# Screening crystals of four elements by band gap

The task was to find, among 11 crystals of four elements, one whose band gap was 2.1 eV within 0.1 eV. Candidates were calculated one at a time with HLE17 in VASP 6.6.1. All structures had first been relaxed with PBEsol.

Below is the mean atomic mass of each candidate, which was known before the search.

```
candidate           mean atomic mass (u)
La2MgMnO6 (R-3)                    45.31
AlHgSbSe (R3m)                    107.08
La2MnCdO6 (R-3)                    54.12
Pb3TeSeS (P3m1)                   143.37
Zn3PbSe2S2 (Cmm2)                  78.18
Zn3SnSe2S2 (Cmm2)                  67.11
ZnAlSbSe (R3m)                     73.27
Mn4Co2SiPb (P-4m2)                 71.61
MgZn3Se2S2 (Cmm2)                  55.31
InAu3BiSb (P2_1/m)                172.75
MgZn2BeTe4 (P3m1)                  84.31
```

We relied on a trend seen earlier for crystals of four elements, where those with a higher mean atomic mass mostly had a smaller band gap.

1. The first candidate was Mn4Co2SiPb, with a band gap of 0.0 eV.
2. This was too low, so the next candidate had a lower mean atomic mass: La2MgMnO6, at 45.31 u. It gave 2.1 eV.

With this result the crystal was identified, and the search was complete.